At what biaxial strain in the (0001) plane does Pb6O (P-31c) reach a volume per atom of 26.38 Å³, within 0.03 Å³? Calculations with PBEsol in VASP can answer that, as follows. The set of settings is fixed at -3, -2, -1 and 0 %, and runs outside that set are not possible.

A first run at 0 % comes out at 26.45 Å³.

Here it helps to recall that stretching a crystal usually gives it more volume. The value is currently too high, so the next run uses -1 % and gives 26.29 Å³. Between the neighbouring settings -1 % and 0 % the result passes through 26.38 Å³, but neither run lands within tolerance, so no setting qualifies. The nearest is 0 %, giving 26.45 Å³. A linear estimate between the two places the target near -0.4 %.